The task here is to find the biaxial strain in the (0001) plane that brings the mean nearest-neighbour distance of AlB2PN2 (P3m1) to 1.6308 Å, with a tolerance of 0.0006 Å. The answer comes from calculations with MACE-MPA-0 using MACE. Calculations are available only at the following settings: -3, -2, -1 and 0 %.

Our starting point is 0 %, which gives 1.6387 Å.
The value so far is too high. Since stretching a crystal usually moves its atoms apart, the next setting should lie on the side this indicates, so we try −2 %. It gives 1.6306 Å.
This lies close enough to the target, and we stop here.